The target is a longitudinal speed of sound of 7.4 km/s, with a tolerance of 0.2 km/s. The candidates are 12 crystals that contain oxygen. The longitudinal speed of sound comes from SevenNet-0+D3(BJ) calculations in SevenNet, one crystal at a time.

Earlier calculations provide these values of the volume per atom:

| candidate | volume per atom (Å³) |
|---|---|
| Zr2SiSnO8 (Imm2) | 11.57 |
| Cs2CdTe2O6 (R-3m) | 20.23 |
| Sc2AsPO8 (I-4m2) | 11.17 |
| K2GePbO4 (C2) | 17.60 |
| Sc3AlO6 (R3) | 10.86 |
| SrCaZr2O6 (Cmmm) | 13.78 |
| HfTi2VO8 (Cm) | 12.62 |
| NbCuO3 (R-3c) | 11.25 |
| LiInO2 (P4_12_12) | 13.54 |
| Y4Zr3HfO14 (R-3m) | 13.25 |
| YAgSO (Pmm2) | 18.57 |
| LiTi2BiO6 (P4/mmm) | 11.54 |

Earlier results for crystals that contain oxygen show that a larger volume per atom mostly goes with a lower longitudinal speed of sound. This guides the choice of candidates.

Starting with Cs2CdTe2O6 gives 3.4 km/s. The value falls short. Moving to a smaller volume per atom, the next candidate is Y4Zr3HfO14 (13.25 Å³). It gives 6.9 km/s. A linear estimate from the last two results gives a volume per atom of about 12.25 Å³. The closest remaining candidate is HfTi2VO8, at 12.62 Å³. The result is 6.8 km/s. The result for HfTi2VO8 moved away from the target, against the rule of thumb. The volume per atom is not all that counts. Since that falls short, I pick Zr2SiSnO8, with the smaller volume per atom of 11.57 Å³. Its result is 7.5 km/s. That is close enough to 7.4 km/s. This crystal is the one looked for.